For CoCu3 (Cmmm), the strain along [100] under uniaxial stress is varied until the volume per atom is within 0.01 Å³ of 11.25 Å³. All runs use PBEsol in GPAW. Calculations are available only at 0, +1, +2 and +3 %.

A first calculation at 0 % gives 11.14 Å³. Value so far: too low. Physically, stretching a crystal usually gives it more volume. The search therefore moves to +2 %, with the result 11.22 Å³. From the last two points, a straight line predicts the target at about +2.7 %. Running at +3 %, the nearest available value, gives 11.25 Å³. That lies within the tolerance, so no further runs are made.